Candidates come from a set of 15 boron-doped crystals that contain nitrogen, and SevenNet-0 calculations in SevenNet give the change in volume per atom of each in turn until one reaches 1.594 %, within 0.200 %. Earlier calculations give the distance to the site's neighbours of each candidate, as listed below.

\begin{tabular}{lrrr}
\hline
candidate & crystal structure & defect & mean distance to neighbours (Å) \\
\hline
Hf5C2N3 & R-3m & B-doped, cell of 30 atoms & 2.353 \\
Zr3Si3N8 & R3 & B-doped, cell of 28 atoms & 1.729 \\
Si2N2O & Cmc2\_1 & B-doped, cell of 30 atoms & 1.570 \\
Sn3N4 & P6\_3/m & B-doped, cell of 28 atoms & 1.628 \\
Zr3HfN4 & P-6m2 & B-doped, cell of 32 atoms & 2.335 \\
Si3N4 & Fd-3m & B-doped, cell of 28 atoms & 1.732 \\
Hf2CN & R-3m & B-doped, cell of 28 atoms & 2.327 \\
Ti4CN3 & R-3m & B-doped, cell of 32 atoms & 2.148 \\
Hf3CN2 & P2/m & B-doped, cell of 24 atoms & 2.317 \\
ZrHf3N4 & P4/mmm & B-doped, cell of 32 atoms & 2.290 \\
ZrHf3C3N & R3m & B-doped, cell of 32 atoms & 2.360 \\
TiTaCN & R3m & B-doped, cell of 28 atoms & 2.208 \\
Ge2SiN4 & I-42d & B-doped, cell of 28 atoms & 1.593 \\
Si3Ge3N8 & R3 & B-doped, cell of 28 atoms & 1.622 \\
Si2GeN4 & P2\_1/m & B-doped, cell of 28 atoms & 1.621 \\
\hline
\end{tabular}

Earlier results for boron-doped crystals that contain nitrogen show that those with a larger distance to the site's neighbours mostly have a larger change in volume per atom. This guides the choice of the next candidate.

A calculation on B-doped TiTaCN opens the search and returns 0.768 %.

To bring the result up toward the target, we choose a larger distance to the site's neighbours: B-doped Hf3CN2 with 2.317 Å, giving 1.646 %.

That identifies the crystal in question, which ends the search after two runs.